# Setting the biaxial strain in the (0001) plane to get the target electronic permittivity for BaSrO2 (R-3m)

To see where the electronic permittivity of BaSrO2 (R-3m) comes to 4.17 within 0.01, I varied the biaxial strain in the (0001) plane and calculated each case with PBE in VASP. I can't choose the setting freely. The runs can be done at -4.5, -3, -1.5 and 0 % and at no other values.

At 0 %, the first result was 4.08. The value from my first run was too low, and that run had used the last setting available in that direction. That left one side only, so I tried −1.5 % and got 4.10. I was heading the right way but hadn't reached the target, so I tried −3 % next. The result was 4.13. A linear estimate from the two latest runs gives about −5.0 %. The nearest available setting is −4.5 %, and there the result was 4.17. With 4.17 at −4.5 %, the target of 4.17 is met. Altogether that was four runs.

The table below collects the runs described above, in the order in which I made them.

```
strain (%)	electronic relative permittivity
0	4.08
-1.5	4.10
-3	4.13
-4.5	4.17
```